Target: a mean nearest-neighbour distance of 2.5193 Å for HfTi3Si4 (Pm), tolerance 0.0030 Å. Variable: biaxial strain in the (001) plane. Calculations: PBEsol in the unnamed code. The accessible settings are limited to -2, -1, 0, +1 and +2 %.

The search starts at 0 %, which gives 2.4922 Å. Value so far: too low. Known behaviour: stretching a crystal usually moves its atoms apart. Next setting: +2 %, result 2.5201 Å. This is within tolerance of the target, and the search ends.